# Target substitution energy among barium-doped crystals

Which of 11 barium-doped crystals has a substitution energy of 8.6 eV, within 0.3 eV? The substitution energy is calculated with SevenNet-l3i5 in SevenNet, one candidate at a time. For each candidate, the distance to the site's neighbours from earlier calculations is as follows.

| candidate | crystal structure | defect | mean distance to neighbours (Å) |
|---|---|---|---|
| SrGa2Te4 | Cccm | Ba-doped, cell of 28 atoms | 3.61 |
| YBiO4 | I4_1/amd | Ba-doped, cell of 24 atoms | 2.65 |
| TiN | rock salt | Ba-doped, cell of 54 atoms | 2.39 |
| NaLiAl2O4 | C2/m | Ba-doped, cell of 32 atoms | 2.60 |
| Hf3N4 | I-43d | Ba-doped, cell of 28 atoms | 2.71 |
| LaYAl2O6 | R32 | Ba-doped, cell of 40 atoms | 2.57 |
| Sr2TiTaO6 | P4/mmm | Ba-doped, cell of 40 atoms | 2.88 |
| KLaTi2O6 | P4/mmm | Ba-doped, cell of 40 atoms | 2.80 |
| Ta | bcc | Ba-doped, cell of 32 atoms | 3.00 |
| SrZrB4C4 | P4/m | Ba-doped, cell of 40 atoms | 2.96 |
| CsRbCl2 | P4/mmm | Ba-doped, +2% biaxial strain in the (001) plane, cell of 32 atoms | 3.33 |

In earlier results for barium-doped crystals, the substitution energy is mostly lower where the distance to the site's neighbours is larger. Candidates are chosen accordingly.

The first candidate is Ba-doped Hf3N4, with a substitution energy of 6.4 eV. To bring the value up, Ba-doped LaYAl2O6 with a smaller distance to the site's neighbours (2.57 Å) is calculated next: 4.4 eV. With Ba-doped LaYAl2O6, the result moves away from the target despite its distance to the site's neighbours. The search proceeds. Since the value is too low, the search moves to a smaller distance to the site's neighbours: Ba-doped TiN (2.39 Å), giving 8.5 eV. The value falls inside the tolerance, so the search stops with this crystal.